The target is an in-plane stress of -0.81 GPa for ErSb (rock salt), within 0.10 GPa. The corresponding biaxial strain in the (111) plane is located by a sequence of PBE calculations in VASP 6.6.1. Calculations can be carried out only at -2, -1, +1 and +2 %.

The first run, at +2 %, gives 1.10 GPa. The current value is too high. It is known that more stretching needs more tensile stress. The search therefore moves to +1 %, which yields 0.61 GPa. The straight line through the two most recent results meets the target at roughly -1.9 %. At -2 %, the nearest setting that can be used, the calculation gives -0.85 GPa. The target, -0.81 GPa, is thus reached within the tolerance after three runs.